# Search over biaxial strain in the (100) plane for a target mean nearest-neighbour distance in MgZnSi2O6 (Cm)

At which biaxial strain in the (100) plane does the mean nearest-neighbour distance of MgZnSi2O6 (Cm) come to 1.715 Å, within 0.001 Å? We answer this with calculations using PET-OMAD-S in UPET. The setup permits runs at 0, +0.5, +1 and +1.5 %. No intermediate or further settings enter the calculation.

We start at 0 % and obtain 1.705 Å. So far the value is too low. We know that stretching a crystal usually moves its atoms apart. The next run therefore uses +1 % and returns 1.711 Å. A linear estimate from the last two runs places the target near +1.67 %. We run at +1.5 %, the closest setting available, and obtain 1.715 Å. With this result inside the tolerance around the target of 1.715 Å, the search concludes after three runs.